Using VASP with HSE06, we calculate the minimum direct gap of 8 crystals that contain indium one at a time until one comes within 0.1 eV of 5.3 eV. We used crystal structures relaxed earlier with PBEsol.

The candidates and their known mean atomic mass are as follows.

| candidate | mean atomic mass (u) |
|---|---|
| GaInN2 (C2/m) | 53.14 |
| AlIn2AsP2 (I-4m2) | 65.58 |
| Ga2In2SbAs3 (Pm) | 89.45 |
| Al5InN6 (P2/m) | 27.81 |
| ScAlInN3 (P2_1) | 38.13 |
| ScAl2InO6 (R3) | 30.97 |
| CuInS2 (P6_3/mmc) | 60.62 |
| AlInHgTe4 (I-4) | 121.83 |

Among crystals that contain indium, earlier results indicate that the mean atomic mass and the minimum direct gap tend to move in opposite directions. This is used to guide the choice.

The first candidate is GaInN2, with a minimum direct gap of 1.7 eV. The value falls short, so we move to ScAl2InO6, with a lower mean atomic mass of 30.97 u, and obtain 5.3 eV. So this crystal is the one sought, found in two runs.